Using PET-OMat-S as run in UPET, calculations are performed for GaPt3 (Cu3Au type) at several values of the strain along [111] under uniaxial stress until its volume per atom lies within 0.008 Å³ of 15.248 Å³. Only the settings -1.5, -0.75, 0, +0.75 and +1.5 % are available for the runs.

The initial run is made at +1.5 % and gives 15.382 Å³. Stretching a crystal usually gives it more volume, as is known from physics. With the current value too high, this fixes the side on which the next setting lies, and 0 % was therefore run. Its result was 15.290 Å³.

A linear estimate from the last two points puts the target at roughly -0.68 %. The next run is therefore made at -0.75 %, the nearest available setting, and gives 15.250 Å³. This is close enough to the target to end the search, which took three runs in total.